**Matching a target elastic constant C11 within crystals that contain platinum**

The target is an elastic constant C11 of 111.0 GPa, within 10.0 GPa, among 14 crystals that contain platinum. We evaluate the candidates singly with MACE-MPA-0 in MACE 0.3.16. From earlier calculations, the volume per atom of each candidate is known:

| candidate | structure | volume per atom (Å³) |
|---|---|---|
| CoPt3Si4 | I4mm | 13.749 |
| Mn2PdPt | F-43m | 15.063 |
| CoNi2Pt3Si3 | P3m1 | 14.747 |
| TiCuPtMo9 | P4mm | 15.549 |
| Hf2ZnPt | P4mm | 18.145 |
| Th2Au3Pt | P-6m2 | 22.735 |
| MnCoNi9Pt | P4mm | 11.562 |
| MnFe2Co2NiPdPt | R3m | 12.939 |
| LaFePtSi2 | I-4m2 | 17.368 |
| Mn5Co3Pt2 | P4/mmm | 13.185 |
| Fe2Ni3Pt2 | I4/mmm | 12.828 |
| In2Pt | antifluorite | 22.654 |
| FeCo2Ni2Pt3 | P4mm | 13.041 |
| LiPt4Bi2P | P4/mmm | 24.905 |

Among crystals that contain platinum, a larger volume per atom mostly goes with a lower elastic constant C11, according to earlier results. The search uses this to pick the next candidate.

The search starts with LaFePtSi2 and yields 216.5 GPa. The result exceeds the target. We therefore pick In2Pt, whose volume per atom is larger at 22.654 Å³, and obtain 109.4 GPa. This crystal meets 111.0 GPa, and the search concludes.